Searching among crystals of two elements for a crystal with a chosen bulk modulus

Calculations at the PBE level in Quantum ESPRESSO are used here to find, one by one, which of 12 crystals of two elements has a bulk modulus of 198.1 GPa, within 6.0 GPa.

Earlier calculations already provide mean nearest-neighbour distance for all candidates, summarised in this table.

```
candidate	mean nearest-neighbour distance (Å)
ZrHf (R-3m)	3.19
RuSb2 (Pnnm)	2.65
RuGe (P2_13)	2.47
GeO2 (rutile)	1.90
YP (zinc blende)	2.72
LaZn (CsCl type)	3.25
InBi (zinc blende)	2.97
NaI (rock salt)	3.27
CoCu (P4/nmm)	2.47
LiCd (P4/mmm)	2.88
RuP2 (Pnnm)	2.29
GaF3 (R-3c)	1.92
```

Guiding the choice is a rule from earlier results for crystals of two elements: as mean nearest-neighbour distance rises, bulk modulus mostly falls.

Starting with LaZn, the calculation gives 48.1 GPa.

Since the result is too low, RuP2 is chosen next for its smaller mean nearest-neighbour distance of 2.29 Å, and it gives 189.2 GPa.

The value lies below the target. A candidate with a smaller mean nearest-neighbour distance is needed. GaF3, at 1.92 Å, gives 36.1 GPa.

This moved away from the target. Clearly mean nearest-neighbour distance is not the only factor, as GaF3 shows, and the search continues. Since the result is too low, GeO2 is chosen next for its smaller mean nearest-neighbour distance of 1.90 Å, and it gives 202.3 GPa.

This crystal is the one that was looked for, and the search ends here.